## Searching crystals that contain lanthanum for a chosen formation energy

Among 13 crystals that contain lanthanum, we look for one with a formation energy of −0.583 eV/atom, within 0.080 eV/atom. The formation energy is calculated with PBEsol using SIESTA, for one candidate after another.

We begin with what is already known. Earlier calculations provide the mean nearest-neighbour distance for every candidate, and these values are collected here.

```
candidate	structure	mean nearest-neighbour distance (Å)
KLaAsCl	R3m	3.05
La3InC	Pm-3m	2.81
CsLaAsCl	R3m	3.13
La2Mg5Cd3	C222	2.95
LaSn3	Cu3Au type	3.37
La2P	I4/mmm	3.08
CaLaBi	Cmm2	3.24
LaRu2SbO6	R3	2.09
La4B2NO4	Cm	1.94
LaGaAu2O4	C2/m	2.04
La4B2N3O2	Cm	1.94
La2PtSiO6	R-3	1.97
KLaRu2O6	Amm2	2.08
```

For crystals that contain lanthanum, a larger mean nearest-neighbour distance has mostly gone together with a higher formation energy in earlier results. We use this to decide which candidate to try.

We begin with La2P. Its formation energy comes out as −0.991 eV/atom. Below the target: a larger mean nearest-neighbour distance is needed, and LaSn3, at 3.37 Å, gives −0.609 eV/atom. With this result the search ends: this crystal is the one that was looked for.